Here the task is to pick, out of 15 crystals that contain aluminium, one whose minimum direct gap is 2.6 eV, within 0.1 eV. Each candidate is run separately with PBE in VASP.

From earlier calculations, the volume per atom of each candidate is already known:

| candidate | volume per atom (Å³) |
|---|---|
| Al2GaInP4 (Pm) | 22.14 |
| Al2GaInN4 (P-4m2) | 12.13 |
| YScAlN3 (Imm2) | 11.76 |
| Al3GaP2N2 (Pm) | 15.21 |
| Al3Ga5O12 (P1) | 9.33 |
| Al6GaAs7 (R3m) | 23.58 |
| TaNbAl2O8 (I-4) | 9.85 |
| AlInCu2O4 (Imm2) | 12.23 |
| AlGa4As4P (Cm) | 23.09 |
| YAl7N8 (P3m1) | 11.46 |
| AlNO4 (P6_3mc) | 14.97 |
| Ga3AlN4 (Pm-3m) | 9.44 |
| Y2AlInN4 (I-4m2) | 13.03 |
| Al6Ga2P7N (Cm) | 19.31 |
| AlInO3 (R-3) | 10.88 |

To pick the next candidate, it helps that earlier results for crystals that contain aluminium show the minimum direct gap mostly falling as the volume per atom rises: a larger volume per atom tends to mean a smaller minimum direct gap.

1. The first candidate is TaNbAl2O8, and its minimum direct gap comes out as 3.1 eV.
2. To bring the value down, Al2GaInN4 is next, as its volume per atom is larger (12.13 Å³). The result is 1.6 eV.
3. Drawing a straight line through the last two points, the target sits near a volume per atom of 10.61 Å³. The closest remaining candidate is AlInO3 at 10.88 Å³, which gives 2.6 eV.

Close enough: this is the crystal that was wanted.